The question is which of 10 yttrium-doped crystals has a change in volume per atom of -0.9 %, within 0.2 %. The change in volume per atom is calculated with PBEsol in VASP, one candidate at a time. The following table collects the distance to the site's neighbours of each candidate from earlier calculations.

```
candidate   crystal structure                     defect  mean distance to neighbours (Å)
ZrCr2             cubic Laves  Y-doped, cell of 24 atoms                           2.9857
ZrHf2SnO8                Pmmm  Y-doped, cell of 24 atoms                           2.2116
Ba3Hf2SnO9             P4/mmm  Y-doped, cell of 30 atoms                           2.8213
ZnO               zinc blende  Y-doped, cell of 32 atoms                           2.1326
Sc3GaInN5                  Cm  Y-doped, cell of 30 atoms                           2.3106
CaMgSi                   Pnma  Y-doped, cell of 24 atoms                           3.2179
Ti2AlNi2Sb                R3m  Y-doped, cell of 24 atoms                           2.8289
SnO2                 P4_2/mnm  Y-doped, cell of 24 atoms                           2.2048
SrHfO3                 I4/mcm  Y-doped, cell of 30 atoms                           2.6027
MgSc2S4                spinel  Y-doped, cell of 28 atoms                           2.6864
```

The choice is guided by earlier results for yttrium-doped crystals: in these, a larger distance to the site's neighbours mostly comes with a smaller change in volume per atom.

The first candidate is Y-doped Sc3GaInN5, with a change in volume per atom of 2.1 %.

The value is too high, which points to a larger distance to the site's neighbours. The next candidate, Y-doped ZrCr2 at 2.9857 Å, gives 1.0 %.

The next candidate, Y-doped CaMgSi, has a larger distance to the site's neighbours of 3.2179 Å, chosen because the last result was too high. Its result is -0.8 %.

This is the crystal that matches -0.9 %, found after three runs.